Which of 9 crystals of four elements had a band gap of 3.172 eV, to within 0.100 eV, was determined by calculating one candidate at a time with LDA in CP2K.

The mean nearest-neighbour distance of each candidate was known from earlier calculations and is listed in the table below.

```
candidate     structure  mean nearest-neighbour distance (Å)
Al7InP4N4            Cm                               2.0241
Al2GaBSb4          Pmm2                               2.5175
Zn2SiGeN4          P2_1                               1.8248
Al3Ga2Sb3As2        R3m                               2.5240
Hg4SnTe4Se          R3m                               2.9352
Si2Ge3Sn2C          R3m                               2.3334
ScAl2InN4           I-4                               1.9405
Zr3Si2GeN8           Pm                               1.8299
AlGaIn2Sb4        P-4m2                               2.6845
```

The choice of candidates followed earlier results for crystals of four elements, in which a larger mean nearest-neighbour distance mostly came with a smaller band gap.

Si2Ge3Sn2C was calculated first and gave 0.000 eV.

The value lay below the target. Zn2SiGeN4, with a smaller mean nearest-neighbour distance of 1.8248 Å, was calculated next and gave 3.103 eV.

This crystal was the one sought, and no further candidates were examined.